Locating the biaxial strain in the (001) plane at which Mg2Zn3CdO6 (Cm) attains a given volume per atom

The aim was to find the biaxial strain in the (001) plane for which Mg2Zn3CdO6 (Cm) has a volume per atom of 13.08 Å³, to a tolerance of 0.01 Å³. Calculations were carried out with MACE-MPA-0 in MACE. Runs are available at -0.5, 0, +0.5 and +1 % and at no other settings.

An initial calculation at 0 % returned 13.03 Å³.

The current result was too low, and given that stretching a crystal usually gives it more volume, the appropriate next setting was +0.5 %. This run returned 13.07 Å³. With this value inside the tolerance, the search was concluded.